Our task is to find, among 10 films with (11-20) faces that contain oxygen, a crystal with an electron affinity of 5.67 eV, within 0.10 eV. Each candidate is calculated in turn with PBE, using Quantum ESPRESSO 7.5. The following table summarises the mean nearest-neighbour distance for all candidates, as obtained in earlier calculations.

| candidate | crystal structure | film | mean nearest-neighbour distance (Å) |
|---|---|---|---|
| ZnGeO3(11-20) | R3c | 7.6 Å | 1.8429 |
| Cs6IClO2(11-20) | P-6m2 | 8.1 Å | 2.9879 |
| PbSbAsO6(11-20) | P312 | 10.4 Å | 1.9350 |
| LaAlCu2O4(11-20) | – | 8 Å, Al at the surface | 1.9279 |
| RbLaO2(11-20) | R-3m | 5.6 Å | 2.4800 |
| AlInHgO4(11-20) | R3m | 6.7 Å | 1.9340 |
| La2SO2(11-20) | P-3m1 | 4.1 Å | 2.3507 |
| LiAlO2(11-20) | R-3m | 8.5 Å | 1.8897 |
| LiNbO2(11-20) | P6_3/mmc | 5.8 Å | 1.9737 |
| LiTaO3(11-20) | R-3 | 5.3 Å | 1.9129 |

Our choice is guided by earlier results for films with (11-20) faces that contain oxygen, in which a larger mean nearest-neighbour distance mostly went along with a smaller electron affinity.

For the first candidate, LiNbO2(11-20), the electron affinity comes to 2.84 eV. To raise the result, a candidate with a smaller mean nearest-neighbour distance is selected: ZnGeO3(11-20) (1.8429 Å), giving 5.63 eV. Since this is within the tolerance of the target, this crystal is the one we were looking for.